Strain along [001] under uniaxial stress needed to reach a target uniaxial stress in HfPbO3 (P4mm)

The task is to find the strain along [001] under uniaxial stress at which HfPbO3 (P4mm) has a uniaxial stress of -2.417 GPa, to within 0.400 GPa. The calculations use PBEsol in ABINIT. Keep in mind that runs exist only for -1.6, -0.8, +0.8 and +1.6 %, so the answer must be one of these settings.

A first calculation at +1.6 % yields 2.155 GPa. The value so far is too high. Since more stretching needs more tensile stress, the next setting to try is +0.8 %, which gives 1.206 GPa. From the last two runs, a linear estimate places the target at roughly -2.25 %. The next run is at -1.6 %, the closest available setting, and yields -3.314 GPa. The last two results, joined by a straight line, reach the target at about -1.12 %. Taking the nearest available setting, -0.8 %, gives -1.504 GPa. No available setting meets the target. Of the neighbouring settings -1.6 % and -0.8 %, whose results bracket -2.417 GPa, neither is close enough, and -1.6 % comes nearest with -3.314 GPa. Linear interpolation between them puts the target at about -1.20 %.